This section seeks the biaxial strain in the (110) plane for which AlGaCdS4 (I-4) attains a band gap of 2.367 eV, allowing a deviation of 0.008 eV. The band gap is calculated with PBEsol using GPAW. Runs were possible at -3, -2, -1 and 0 % only, and the discussion below is confined to these settings.

The first calculation, at -2 %, gives 2.290 eV. The result is too low. Since one run alone does not indicate the direction in which to proceed, a further calculation follows at 0 %, which yields 2.363 eV. As this value is within the tolerance of the target, the search is concluded, having required two runs in total.